## Looking through crystals that contain aluminium for the target minimum optical phonon frequency

We search 9 crystals that contain aluminium for one with a minimum optical phonon frequency of 182 cm⁻¹, give or take 6 cm⁻¹, running r2SCAN in VASP 6.6.1 for one candidate at a time. The table lists the volume per atom of every candidate, taken from earlier calculations.

\begin{tabular}{lrr}
\hline
candidate & structure & volume per atom (Å³) \\
\hline
Al3SbAsP & Cm & 24.1 \\
Al2InBi3 & P3m1 & 34.6 \\
AlTlPN & Pmc2\_1 & 18.2 \\
AlGaSbP & R3m & 24.5 \\
AlCuCl4 & P-42c & 24.4 \\
AlInPt & half-Heusler & 19.7 \\
AlGa2SbAs2 & Imm2 & 24.9 \\
Al2Co & antifluorite & 14.7 \\
Al4SeS3 & Pm & 24.0 \\
\hline
\end{tabular}

Among crystals that contain aluminium, a larger volume per atom mostly goes with a lower minimum optical phonon frequency, according to earlier results. The search uses this to pick candidates. The calculation for AlCuCl4, our first pick, gives 34 cm⁻¹. The result lies below the target. Next is Al2Co, whose volume per atom is smaller (14.7 Å³), and it yields 281 cm⁻¹. From the last two results, a straight line places the target at a volume per atom of about 18.6 Å³. AlTlPN, with 18.2 Å³, lies closest and yields 49 cm⁻¹. The search ends with no match after three runs. Judging by the results and the guiding rule, the wanted volume per atom lies between 14.7 Å³ and 18.2 Å³, but the untried candidates offer nothing there. The best result remains 281 cm⁻¹ for Al2Co.